**The maximum zone-centre phonon frequency without LO shift of crystals of space group P4mm and a search for a chosen value**

We are looking for a crystal among 10 crystals of space group P4mm whose maximum zone-centre phonon frequency without LO shift is 555.1 cm⁻¹ to within 20.0 cm⁻¹. The maximum zone-centre phonon frequency without LO shift is calculated for one candidate after another, using PET-MAD-S 1.6 in UPET.

The table below lists the mean nearest-neighbour distance for each candidate, taken from earlier calculations.

```
candidate    mean nearest-neighbour distance (Å)
Cr3MoO12                                  1.6846
Cu2Hg3Pt3                                 2.7386
Ba2ZrTiO6                                 2.1395
NaSr2SiBr                                 2.9976
LaYPt4Si4                                 2.5896
YPd3Ge                                    2.5175
In3Au3P2N2                                2.3387
YNbCu2Si4                                 2.5220
Ti2Al10W3Mo                               2.6921
Al2CuSn                                   2.7203
```

For crystals of space group P4mm, earlier results show that the mean nearest-neighbour distance and the maximum zone-centre phonon frequency without LO shift mostly move in opposite directions, so that a larger mean nearest-neighbour distance goes with a lower maximum zone-centre phonon frequency without LO shift. We used this trend to pick the next candidate.

Our first choice is LaYPt4Si4, with a calculated maximum zone-centre phonon frequency without LO shift of 367.9 cm⁻¹.

The result is below the target. Following the rule of thumb, we turn to a smaller mean nearest-neighbour distance and try In3Au3P2N2 (2.3387 Å), which gives 543.5 cm⁻¹.

That matches the target of 555.1 cm⁻¹, and so this crystal is the one sought. The search took two runs in total.